### Films that contain aluminium: selection by ionisation energy

The task is to find which of 13 films that contain aluminium has an ionisation energy of 7.6 eV, within 0.1 eV. Single-candidate runs with HSE06 in VASP 6.6.1 are used. Lattice parameters and atomic positions come from an earlier relaxation with PBE. The candidates and their band gap, taken from earlier calculations:

\begin{tabular}{lrrr}
\hline
candidate & crystal structure & film & band gap (eV) \\
\hline
AlN(10-10) & wurtzite & 8.1 Å & 3.7 \\
AlGa2B2P5(11-20) & R3m & 7.2 Å & 1.7 \\
AlP(11-20) & wurtzite & 11.7 Å & 2.6 \\
Al2PN(11-20) & R3m & 8.7 Å & 1.5 \\
AlInAsP(11-20) & R3m & 8.2 Å & 2.0 \\
Al5AsP3N(100) & – & 8 Å, N at the surface & 2.0 \\
ScAlN2(10-10) & R-3m & 3.5 Å & 2.3 \\
Al4AsP3(11-20) & R3m & 9.8 Å & 1.6 \\
Al5As4P(11-20) & R3m & 8.0 Å & 1.9 \\
AlAs(110) & zinc blende & 6.1 Å & 0.9 \\
Al2AsP(11-20) & P3m1 & 9.9 Å & 2.4 \\
Al4SbAsP2(11-20) & R3m & 8.1 Å & 1.6 \\
ScAl3O6(10-10) & P-3m1 & 5.4 Å & 4.6 \\
\hline
\end{tabular}

For films that contain aluminium, earlier results indicate that the ionisation energy is mostly higher when the band gap is larger. This is used to select candidates.

Run 1: Al2AsP(11-20), ionisation energy 6.0 eV.

Below target, so the next choice is ScAl3O6(10-10), with a larger band gap of 4.6 eV. It yields 7.6 eV.

This crystal satisfies the tolerance for the target value 7.6 eV, which ends the search after two runs.